# Searching crystals of the CdI2 type for a target density

The target is a density of 6.48 g/cm³, within 0.20 g/cm³. The candidates are 11 crystals of the CdI2 type. Each is calculated in turn with PBEsol+D3 in GPAW 26.7.0.

The mean atomic mass is known for all candidates. The table gives it.

| candidate | mean atomic mass (u) |
|---|---|
| TiSe2 | 68.60 |
| HfS2 | 80.87 |
| CdO2 | 48.14 |
| PtSe2 | 117.67 |
| SiTe2 | 94.43 |
| Ti2O | 37.24 |
| SnSe2 | 92.22 |
| TiTe2 | 101.02 |
| Ta2N | 125.30 |
| PtS2 | 86.40 |
| MgBr2 | 61.37 |

The choice rests on earlier results for crystals of the CdI2 type. There, a higher mean atomic mass mostly comes with a higher density.

We start with PtS2. The result is 8.88 g/cm³.

The value is too high. We choose TiSe2, whose mean atomic mass is lower, at 68.60 u. It returns 5.73 g/cm³.

Draw a straight line through the last two points. It meets the target near a mean atomic mass of 72.84 u. HfS2 is closest, at 80.87 u, and yields 6.42 g/cm³.

This crystal fits. The search is complete after three runs.